Calculations with GPAW at the HSE06@PBE level are employed to determine the number of layers at which the minimum direct gap of SnSeS (P3m1) equals 2.1 eV within 0.1 eV. The structures had been optimised beforehand with PBE+D3(BJ), a different method from that of the present calculations. Because runs can be performed only at 1, 2, 3 and 5 layers, the discussion that follows is confined to these settings.

The opening run is made at 3 layers and returns 1.7 eV. The first value undershoots, and to learn which way to proceed a run at 2 layers is added, which gives 1.9 eV. The previous step fell short, though in the correct direction, and a run at 1 layer beyond it gives 2.1 eV. Since this meets the target of 2.1 eV within the tolerance, the search ended here, having required three runs in all.